### Finding the share of Ti replaced by Zr that gives TiSiO4 (P2) a chosen lattice parameter b

The question now is at which share of Ti replaced by Zr the lattice parameter b of TiSiO4 (P2) reaches 5.4887 Å, to within 0.0200 Å. I answer it with PBE+U calculations in VASP. For this question I work with the settings 0, 33.3, 66.7 and 100 % only, because those are the ones at which a run can be done.

I begin at 66.7 %, which gives 5.7825 Å. Too high, then. I do not yet know which way to move, so I try 0 %, which gives 5.4162 Å. Since the results at 0 % and 66.7 % bracket the target, the next run is at 33.3 %, between them. This gives 5.4968 Å. That meets the target 5.4887 Å within the tolerance, and I stop.